### How the band gap of GaIn3Se3S (P3m1) responds to pressure

We seek the pressure for which the band gap of GaIn3Se3S (P3m1) equals 0.997 eV within 0.008 eV. The calculations are done with r2SCAN+D3(BJ) using VASP. Calculations could be carried out at 0, 1, 2 and 4 GPa and at no other settings.

We begin at 0 GPa. The result is 0.957 eV. Since the first setting lies at one end of the range, a result that is too low leaves only one side open. The search moves to 1 GPa. This run gives 0.958 eV. The last step went the right way but not far enough. The next run is at 2 GPa, further on. It gives 0.994 eV. This value meets the target of 0.997 eV within the tolerance. The search is complete.